The question here is at which strain along [001] under uniaxial stress the electronic permittivity of Ta2O5 (Cmmm) reaches 5.41, within 0.01. We answer it with PBE calculations in VASP. Runs can only be done at the following settings: -2.4, -1.6, -0.8 and 0 %.

Our first run is at 0 %, with a result of 5.45. The first run already used the setting at one end of the range, and the result came out too high. That leaves only the settings on one side, so the next run uses -0.8 %, which gives 5.41. That lands within the tolerance, so we are done after two runs.